**Looking through crystals that contain sulfur for a target band gap**

This search goes through 8 crystals that contain sulfur, calculating one band gap at a time with mBJ in VASP, until one comes within 0.07 eV of 1.32 eV. Note the two steps: the structures were relaxed with PBE, and the properties were calculated afterwards with a different method.

Before the search begins, the mean atomic mass is known for every candidate. The table lists these values.

\begin{tabular}{lrr}
\hline
candidate & structure & mean atomic mass (u) \\
\hline
CdHg4Se4S & Imm2 & 126 \\
Sn2Pb4TeSeS4 & Amm2 & 117 \\
HfPt2SnS8 & C2/m & 79 \\
Zn2SeS & P6\_3mc & 60 \\
ScAlGa2S6 & R3 & 40 \\
ZrSO & P2\_13 & 46 \\
Ca2ZrHfS6 & R3 & 54 \\
Cd4Te2SeS & R3m & 102 \\
\hline
\end{tabular}

Among crystals that contain sulfur, earlier results suggest that the band gap is mostly smaller when the mean atomic mass is higher. The search makes use of this trend.

The first candidate is ScAlGa2S6, with a band gap of 2.26 eV. That is too high. Moving to a higher mean atomic mass, we take Zn2SeS, whose mean atomic mass is 60 u. Its result is 2.91 eV. The result for Zn2SeS moved away from the target, against the rule of thumb. So the mean atomic mass is not all that counts. The search goes on. Since the result is above the target, we look for a higher mean atomic mass. Sn2Pb4TeSeS4, at 117 u, gives 1.29 eV. This crystal is the one we were looking for, so the search ends after three runs.